Finding the pressure that gives Mo (bcc) the wanted mean nearest-neighbour distance

So, for Mo (bcc), we're looking for the pressure where the mean nearest-neighbour distance comes out at 2.701 Å, within 0.002 Å. Each run is a MACE-MPA-0 calculation in MACE. The runs available to us cover 0, 5, 10 and 20 GPa, and nothing in between.

The first run, at 20 GPa, gives 2.680 Å.
Here is the reasoning. The value is too low, and pressure usually brings the atoms closer together. Following that, we pick 10 GPa and get 2.702 Å.
So 10 GPa is our answer, with 2.702 Å, found in two runs.
To get exactly 2.701 Å, interpolation between the runs suggests about 10.45 GPa.